### Searching crystals that contain titanium for a wanted elastic constant C33

We search 15 crystals that contain titanium for an elastic constant C33 of 145 GPa, within 10 GPa. Each candidate needs its own calculation. These use r2SCAN in the unnamed code.

The formation energy of each candidate was calculated earlier. The next table gives these values.

```json
[
  {"candidate": "TiO2", "structure": "P4_2/mnm", "formation energy (eV/atom)": -3.318},
  {"candidate": "Ti3Al2WC2", "structure": "P3m1", "formation energy (eV/atom)": -0.686},
  {"candidate": "Ti2InGe", "structure": "P6_3/mmc", "formation energy (eV/atom)": -0.288},
  {"candidate": "TiAlAg2", "structure": "P4/mmm", "formation energy (eV/atom)": -0.032},
  {"candidate": "TiNbB4", "structure": "P6/mmm", "formation energy (eV/atom)": -0.954},
  {"candidate": "TiNbCo6", "structure": "P-6m2", "formation energy (eV/atom)": -0.035},
  {"candidate": "Ti2TaRu3", "structure": "P4/mmm", "formation energy (eV/atom)": -0.698},
  {"candidate": "Ti2InNi2P", "structure": "R3m", "formation energy (eV/atom)": -0.618},
  {"candidate": "Ti2NbCN2", "structure": "P3m1", "formation energy (eV/atom)": -1.470},
  {"candidate": "Ti2Ni3S2", "structure": "R-3m", "formation energy (eV/atom)": -0.507},
  {"candidate": "Ba2TiRuO6", "structure": "P4/mmm", "formation energy (eV/atom)": -2.707},
  {"candidate": "TiTaAlRu", "structure": "P4mm", "formation energy (eV/atom)": -0.361},
  {"candidate": "Ti2AlRu", "structure": "P4/mmm", "formation energy (eV/atom)": -0.560},
  {"candidate": "TiAl2Rh", "structure": "P4/mmm", "formation energy (eV/atom)": -0.687},
  {"candidate": "TiInN2", "structure": "P4/mmm", "formation energy (eV/atom)": -0.623}
]
```

For crystals that contain titanium, earlier results link two properties. A higher formation energy mostly comes with a lower elastic constant C33. We pick candidates with this in mind. First comes Ti2AlRu. The calculated elastic constant C33 is 193 GPa. The last result is too high. We therefore try Ti2InGe, whose formation energy of −0.288 eV/atom is higher. This gives 148 GPa. The value agrees with 145 GPa within the tolerance. So this crystal is the one we wanted.